**Finding the pressure that gives H3C3S (P2_1/c) a chosen band gap**

Here we look for the pressure at which the band gap of H3C3S (P2_1/c) equals 0.948 eV, within 0.020 eV, based on r2SCAN+D3(BJ) calculations in the unnamed plane-wave code. Runs are available only at the following settings: 0, 2, 4, 6 and 8 GPa.

The first run, at 0 GPa, gives 1.551 eV. Since the first value, taken at one end of the available settings, was too high, the remaining candidates all lie on a single side. Next comes 2 GPa, and it gives 1.337 eV. The last two runs, joined by a straight line, give an estimate of about 5.6 GPa. The next run therefore goes to 6 GPa, the nearest available setting, giving 1.018 eV. That moved in the right direction, though not far enough. The next run, at 8 GPa, gives 0.905 eV. The search ends without a match. Settings 6 GPa and 8 GPa are neighbours, and the target of 0.948 eV falls between their results, yet both miss the tolerance. The nearer one is 8 GPa, which gives 0.905 eV. Drawing a straight line between the two results puts 0.948 eV at roughly 7.2 GPa.